### Films with (110) faces: looking for a given work function

This search goes through 8 films with (110) faces to find one with a work function of 5.411 eV within 0.020 eV. Candidates are calculated one by one using r2SCAN in GPAW 26.7.0. Earlier calculations give the mean nearest-neighbour distance for each of the candidates, as listed below.

| candidate | crystal structure | film | mean nearest-neighbour distance (Å) |
|---|---|---|---|
| TaP(110) | I4_1md | 7.1 Å | 2.4553 |
| TiTaSi4(110) | F222 | 6.2 Å | 2.4418 |
| VCoSi(110) | half-Heusler | 5.7 Å | 2.2641 |
| GaFe(110) | CsCl type | 10.2 Å | 2.5512 |
| TaVRu2(110) | P4/mmm | 10.3 Å | 2.5720 |
| VWSi2Ge2(110) | P4/mmm | 9.1 Å | 2.5397 |
| BSi2As(110) | I-42d | 5.4 Å | 2.0399 |
| PtRu(110) | P4/mmm | 7.6 Å | 2.6031 |

The choice is guided by what earlier results show for films with (110) faces: where the mean nearest-neighbour distance is larger, the work function is mostly larger as well.

The search begins with VWSi2Ge2(110). Its work function is 4.223 eV.

The value is below the target, so we go to a larger mean nearest-neighbour distance. PtRu(110), with 2.6031 Å, gives 5.399 eV.

This is the crystal we were looking for, so the search stops here.